## TaAs (I4_1md): adjusting share of As replaced by P to reach a wanted longitudinal speed of sound

For TaAs (I4_1md), we look for the share of As replaced by P that brings the longitudinal speed of sound to 5.23 km/s, allowing a tolerance of 0.04 km/s. Each run is a calculation with PBE in the unnamed code. It is worth stating the constraint explicitly: the only settings available for runs are 0, 25, 50, 75 and 100 %.

A first run at 75 % yields 5.58 km/s. That is too high, and from one run we cannot tell which way to go. So we try 100 % as well, which gives 5.80 km/s. The straight line through the two most recent results crosses the target close to 35 %. So we run at 25 %, the nearest setting, and get 5.22 km/s. The result is close enough to the target of 5.23 km/s, and no further runs are needed.